We look for the biaxial strain in the (001) plane that brings the birefringence of TiO2 (I4_1/amd) to -0.0939, within 0.0020, using PBE calculations in VASP 6.6.1. Each candidate setting must come from this list: -1.2, 0, +1.2 and +2.4 %.

At 0 %, the calculation returns -0.1069.
That is too low, and one run does not show which way to go, so we try +1.2 %. It gives -0.0929.
That meets the target of -0.0939 within the tolerance, so no further runs are needed.
If we interpolate between the runs, the setting for exactly -0.0939 is about +1.11 %.